Target: net spin moment per atom of VO2 (P4_2/mnm) equal to 0.28 μB, tolerance 0.02 μB. Variable: share of V replaced by Ti. Method: PBEsol. Program: VASP. Runs are available only at the following settings: 0, 25, 50 and 75 %.

At 25 %, the calculated value is 0.25 μB. The value is too low, and the direction of change is not yet known. A second run at 75 % gives 0.08 μB.

Reversing direction, the run at 0 % gives 0.33 μB. Since the target of 0.28 μB lies between the results for the adjacent settings 0 % and 25 %, and neither is within the tolerance, the search stops here. Best result: 25 %, with 0.25 μB. The straight line joining both results crosses the target at roughly 16 %.